At what share of Al replaced by Sc does the density of AlGaO3 (Cm) come to 4.77 g/cm³, within 0.01 g/cm³? This is settled by calculations with r2SCAN+rVV10 in the unnamed code. Runs could be performed at 0, 25, 50, 75 and 100 % and at no other settings.

Starting at 25 %, the result is 4.80 g/cm³.

Since the value is too high and one run leaves the direction open, the next run is at 50 %, giving 4.77 g/cm³. The search thus ends after two runs, the target of 4.77 g/cm³ being met within the tolerance.